The question is at which pressure the lattice parameter b of TaNb2N3 (Immm) reaches 4.393 Å, within 0.001 Å. I answered it with calculations using r2SCAN in VASP 6.6.1. Runs were only possible at 0, 2, 4 and 6 GPa, so the answer is limited to those points.

A first run at 6 GPa yields 4.378 Å.

Here the physics helps: pressure usually shortens the lattice parameters. With the current value too low, the search moves to 2 GPa, giving 4.394 Å. Close enough: the result is within tolerance, and two runs were needed in total.